One candidate at a time, PBE runs in Quantum ESPRESSO 7.5 look for a crystal among 16 crystals that contain manganese with a maximum atomic spin moment of 3.831 μB, within 0.040 μB.

From earlier calculations, the candidates have the following volumes per atom:

| candidate | volume per atom (Å³) |
|---|---|
| MnCo2RuPb2 (P-3m1) | 15.93 |
| Na2MnCl4 (Pbam) | 23.38 |
| Mn2Ni3Au3 (P-4m2) | 14.25 |
| MnH4BrClO2 (Cm) | 15.26 |
| MnFeNi3Pt3 (P-4m2) | 13.25 |
| Sc2MnSe4 (spinel) | 24.67 |
| MnCuAs (P4/nmm) | 14.54 |
| MnPb (P2_13) | 21.77 |
| Mn4PdPt (R-3m) | 17.00 |
| MnCdS2 (I-42d) | 23.34 |
| MnCdSe2 (I-42d) | 27.09 |
| Rb2MnSe2 (Ibam) | 34.33 |
| VMn2PO7 (Cm) | 12.11 |
| MnCoCuPd (Pmm2) | 13.15 |
| MnBC (P-6m2) | 8.17 |
| BaSrMn2O6 (P-3m1) | 13.53 |

Earlier results for crystals that contain manganese show that a larger volume per atom mostly goes with a larger maximum atomic spin moment, which guides the choice.

First candidate: BaSrMn2O6, with a maximum atomic spin moment of 2.436 μB.

The result is too low. Next comes Rb2MnSe2, whose volume per atom is larger (34.33 Å³). It gives 4.178 μB.

Linear estimate: a volume per atom of about 30.19 Å³. Nearest remaining candidate MnCdSe2 (27.09 Å³), result 4.062 μB.

The result is too high. Next comes Na2MnCl4, whose volume per atom is smaller (23.38 Å³). It gives 4.365 μB.

Moving away from the target, Na2MnCl4 shows that volume per atom is not the only factor. The search goes on. To come down, the next choice is MnH4BrClO2, whose volume per atom of 15.26 Å³ is smaller. It gives 4.114 μB.

To come down, the next choice is Mn2Ni3Au3, whose volume per atom of 14.25 Å³ is smaller. It gives 3.856 μB.

With this result the search has found its crystal, after six runs.